# TiNiSi (Pnma): lattice parameter b as controlled by pressure

The question addressed here is what pressure gives TiNiSi (Pnma) a lattice parameter b of 3.5911 Å, to within 0.0030 Å. Each step is a calculation with PBEsol, carried out in SIESTA. The available settings are limited to 0, 3, 6 and 9 GPa.

The search begins at 3 GPa, which yields 3.6103 Å.

The value so far is too high. Since pressure usually shortens the lattice parameters, the next run used 6 GPa, which gave 3.5919 Å.

This meets the target within the tolerance, and the search finished after two runs.